Which of 13 crystals of space group P-43m that contain nitrogen has a Debye temperature of 269 K, within 30 K? The Debye temperature is computed one candidate at a time with SevenNet-l3i5 in SevenNet. Here are the candidates with their volume per atom, taken from earlier calculations:

\begin{tabular}{lr}
\hline
candidate & volume per atom (Å³) \\
\hline
Ga3InN4 & 12.77 \\
Al3InN4 & 11.77 \\
TiAl3N4 & 11.19 \\
Al4P3N & 17.71 \\
B4PN3 & 7.05 \\
AlIn3N4 & 14.55 \\
In4P3N & 23.05 \\
GaIn3N4 & 14.93 \\
GaAl3N4 & 10.89 \\
Ga4P3N & 18.14 \\
B4P3N & 10.18 \\
Y3GaN4 & 16.77 \\
Sc3GaN4 & 13.96 \\
\hline
\end{tabular}

The choice uses a trend from earlier results for crystals of space group P-43m that contain nitrogen: where the volume per atom is larger, the Debye temperature is mostly lower.

1. TiAl3N4 goes first and gives a Debye temperature of 678 K.
2. Since the value is too high, the next candidate is Y3GaN4, whose volume per atom is larger (16.77 Å³). Result: 349 K.
3. Linear estimate: the target sits at a volume per atom near 18.13 Å³. Of the remaining candidates, Ga4P3N (18.14 Å³) is closest, giving 340 K.
4. Above the target. A larger volume per atom is tried with In4P3N (23.05 Å³), which gives 270 K.

It matches 269 K, which ends the search after four runs.